The question is which of 9 crystals of space group R3c has an effective hole mass of 1.068 mₑ, within 0.070 mₑ. The effective hole mass is calculated for one candidate at a time with PBEsol in VASP 6.6.1. From earlier calculations, the following values of band gap are available for the candidates:

```
candidate,band gap (eV)
LiTaSe3,0.55
YGaO3,3.79
Li3BiSe3,2.03
LaScO3,4.18
MgSiO3,5.41
Na3AsSe3,1.65
Ag3PO3,1.24
ZrCdO3,2.58
ZnSiO3,3.67
```

Previous calculations on crystals of space group R3c mostly show a larger effective hole mass for those with a larger band gap. The search was guided accordingly.

For Ag3PO3, the first candidate, an effective hole mass of 0.604 mₑ is calculated. The result is below the target. Li3BiSe3, whose band gap is larger (2.03 eV), is calculated next, and 0.710 mₑ is obtained. The linear estimate from the last two results is a band gap of about 4.70 eV. The remaining candidate nearest to that is LaScO3, at 4.18 eV, and it gave 1.066 mₑ. The search is complete at this point. The crystal sought is this one, found after three runs.